A search of crystals that contain germanium by minimum direct gap

The question is which of 8 crystals that contain germanium has a minimum direct gap of 1.089 eV, within 0.080 eV. I calculated the minimum direct gap for one candidate at a time, with LDA in CP2K. Earlier calculations give the mean nearest-neighbour distance of each candidate. Here they are:

```
candidate	structure	mean nearest-neighbour distance (Å)
RbKGe2O3	R-3m	2.139
Si5Ge	P2/m	2.336
GeSnO2	P4mm	2.097
MgGeO3	Pnma	1.906
Si7Ge	I-42m	2.337
SiGe	P-3m1	2.365
Si7Ge	Pm	2.332
In2SiGeO7	Cm	1.744
```

For crystals that contain germanium, earlier results link the two properties in opposite directions. Those with a larger mean nearest-neighbour distance mostly have a smaller minimum direct gap. I picked candidates on that basis. The first candidate is Si7Ge (Pm). Its minimum direct gap comes out as 0.347 eV. That is too low. So the next candidate has a smaller mean nearest-neighbour distance: GeSnO2, at 2.097 Å. It gives 1.712 eV. A straight line through the last two points suggests a mean nearest-neighbour distance of about 2.204 Å. So I took RbKGe2O3, at 2.139 Å, the closest remaining match. That gives 1.105 eV. This is the one. The search among the crystals stops here.